Locating a crystal with a given surface energy among films with (11-20) faces that contain carbon

The task is to find, among 8 films with (11-20) faces that contain carbon, one with a surface energy of 0.58 J/m² within 0.10 J/m². Candidates are calculated one after another using LDA in SIESTA 5.4.2.

The following table gives the mean nearest-neighbour distance for each candidate, as found in earlier calculations.

| candidate | crystal structure | film | mean nearest-neighbour distance (Å) |
|---|---|---|---|
| GeSn2C(11-20) | P3m1 | 7.9 Å | 2.27 |
| NbVC(11-20) | P3m1 | 6.1 Å | 2.00 |
| In2CO(11-20) | P-6m2 | 5.8 Å | 2.17 |
| Sc2SeC(11-20) | R3m | 5.6 Å | 2.18 |
| Si3C(11-20) | P3m1 | 11.8 Å | 2.00 |
| Ti2C(11-20) | R-3m | 4.6 Å | 2.03 |
| MgSnCS(11-20) | R3m | 3.8 Å | 2.14 |
| VTlC2(11-20) | R3m | 5.2 Å | 1.94 |

To guide the choice, we rely on earlier results for films with (11-20) faces that contain carbon: where the mean nearest-neighbour distance is larger, the surface energy is mostly lower. For VTlC2(11-20), the first candidate, the calculated surface energy is 1.66 J/m². Too high. A larger mean nearest-neighbour distance should help, so Ti2C(11-20) is next, with a mean nearest-neighbour distance of 2.03 Å. It gives 3.42 J/m². The result for Ti2C(11-20) moved away from the target, against the rule of thumb, so the mean nearest-neighbour distance is not all that matters. The search continues. Since the value is too high, we try GeSn2C(11-20), whose mean nearest-neighbour distance is larger at 2.27 Å. The result is 0.60 J/m². That is within the tolerance, so the search ends here after three runs.